# Search for a target minimum direct gap among crystals that contain silicon

Which of 10 crystals that contain silicon has a minimum direct gap of 0.6 eV, within 0.1 eV? Candidates are calculated one at a time with PBE in GPAW 26.7.0. Each candidate is listed below with its known mean atomic mass.

\begin{tabular}{lrr}
\hline
candidate & structure & mean atomic mass (u) \\
\hline
Mg2SiSnN4 & I-4 & 31 \\
RuSi & P2\_13 & 65 \\
HfSiO4 & P2\_1 & 45 \\
SiGe3O8 & Immm & 31 \\
ZrHfSiGeS8 & I-4 & 52 \\
ZrSi2GeO8 & I-4m2 & 29 \\
HfSiN2O & Cc & 50 \\
Si7Ge8Sn & P-4m2 & 56 \\
HfSiC2 & Pm & 58 \\
TiSiO4 & Fmmm & 23 \\
\hline
\end{tabular}

Among crystals that contain silicon, a higher mean atomic mass has mostly gone together with a smaller minimum direct gap in earlier results, and the choice was made accordingly.

The search begins with HfSiO4, which gives 4.7 eV. Too high a value calls for a higher mean atomic mass. The next candidate, RuSi with 65 u, gives 0.3 eV. Because the result is too low, HfSiC2 is calculated next, as its mean atomic mass of 58 u is lower. It gives 0.6 eV. This crystal is therefore the one that was looked for.